In this exercise we look among 13 crystals that contain oxygen for one with a density of 3.919 g/cm³, within 0.100 g/cm³. The density is calculated for one candidate at a time with PW91 in SIESTA. Below you find the mean atomic mass of each candidate, taken as known before the search starts.

```
candidate   structure  mean atomic mass (u)
AlGaO3             Cm                 28.94
HfGeSn2O8        Immm                 51.38
Sr2TiSnO6      P4/mmm                 43.78
Hf2TiMoO8          Cm                 52.40
BPO4              I-4                 17.63
BaSrZrHfO6       Pmmm                 59.07
ZnHgSe2O8          Pm                 45.99
Li2Al3AuO6       C2/m                 32.32
ZrTiO4         I4_1/a                 33.85
Mg3ZnO4          Amm2                 25.29
Sc3AlO6            R3                 25.78
Sr2ZrTiO6      P4/mmm                 41.03
Ba2TiSiO6       Fm-3m                 44.66
```

For crystals that contain oxygen, earlier results suggest that a higher mean atomic mass mostly goes with a higher density. This trend helps us decide which candidate to try next. We start with Li2Al3AuO6, whose density comes out as 5.043 g/cm³. The result lies above the target. Following the rule of thumb, we pick a crystal whose mean atomic mass is lower, namely BPO4 (17.63 u), and obtain 2.762 g/cm³. A straight line through the last two results puts the target at a mean atomic mass of about 25.08 u. Of the candidates left, Mg3ZnO4 is closest, at 25.29 u. It gives 3.260 g/cm³. Since we are below the target, the next candidate should have a higher mean atomic mass. We choose AlGaO3, whose mean atomic mass is 28.94 u, and get 4.652 g/cm³. From the last two results, a linear estimate gives a mean atomic mass of roughly 27.02 u. Among the candidates left, Sc3AlO6 is nearest with 25.78 u. The result is 3.888 g/cm³. This crystal is therefore the one we were looking for, and the search ends here.